This brief records a search among 11 crystals of 6 elements for a band gap of 5.69 eV (tolerance 0.09 eV). Each candidate is calculated in turn with GPAW at the HSE06@PBE level. The structures used here are those obtained from an earlier relaxation with PBE. For all candidates, the mean atomic mass is available in advance, as follows.

```
candidate        structure  mean atomic mass (u)
KInBP2HO9              P-1                    25
Ba3Mg2ZnB3O9F3          R3                    36
KLiTa2Al2Bi2O12       I4mm                    54
BaSrCaMgSi2O8         P3m1                    34
BaSrCaMgGe2O8         P3m1                    40
Ba3Mg2HgB3O9F3          R3                    43
Ba3CaMg2B3O9F3          R3                    35
BaSrCaMgSn2O8         P3m1                    47
Ba3Mg2CdB3O9F3          R3                    38
RbInBP2HO9             P-1                    28
Bi6Sb2AsPCl2O8          P1                    90
```

Earlier results for crystals of 6 elements show that those with a higher mean atomic mass mostly have a smaller band gap. This relation guides the choice of the next candidate.

The first candidate is BaSrCaMgSi2O8, with a band gap of 6.45 eV. The value lies above the target. Moving to a higher mean atomic mass, the next choice is BaSrCaMgGe2O8 (mean atomic mass: 40 u), with the result 5.35 eV. The straight line through the two most recent results reaches the target near a mean atomic mass of 38 u. Ba3Mg2CdB3O9F3, with 38 u, is the closest candidate left. Its result is 5.17 eV. For Ba3Mg2CdB3O9F3, the result departs from the target despite the trend, which indicates that factors other than mean atomic mass play a part. The search goes on. Since the value falls short of the target, the next candidate has a lower mean atomic mass. This is Ba3CaMg2B3O9F3 (35 u), which yields 5.63 eV. With this result inside the tolerance, the crystal is identified and the search stops.